Calculations with rSCAN in GPAW are carried out on 9 crystals of space group R-3m, one at a time, to find one with a band gap of 0.759 eV, within 0.100 eV. All calculations were performed on structures that had been relaxed beforehand with PBE. The following table lists the candidates and their known mean atomic mass.

```
candidate  mean atomic mass (u)
InBN2                     38.41
ZnSiN2                    30.37
In2SbP                    95.59
SrHfH6                    34.02
Si3Ge3N8                  29.59
GeSn                      95.67
K6CrIrF12                 35.34
K6CrRhF12                 30.87
SnC                       65.36
```

Earlier results for crystals of space group R-3m show that those with a higher mean atomic mass mostly have a smaller band gap. This relation is used to guide the choice of candidates.

Starting with K6CrIrF12, the result obtained is 2.933 eV. As the result is too high, a candidate with a higher mean atomic mass is taken next. For GeSn (95.67 u), the calculation gives 0.000 eV. As the result is too low, a candidate with a lower mean atomic mass is taken next. For SnC (65.36 u), the calculation gives 0.000 eV. Being below the target, this result points to a crystal with a lower mean atomic mass. InBN2, whose mean atomic mass is 38.41 u, gives 0.640 eV. No candidate remains to be evaluated within the expected interval. The results obtained and the selection rule place the mean atomic mass of the wanted crystal between 35.34 u and 38.41 u, and no untried candidate lies there. The nearest value found was 0.640 eV, for InBN2.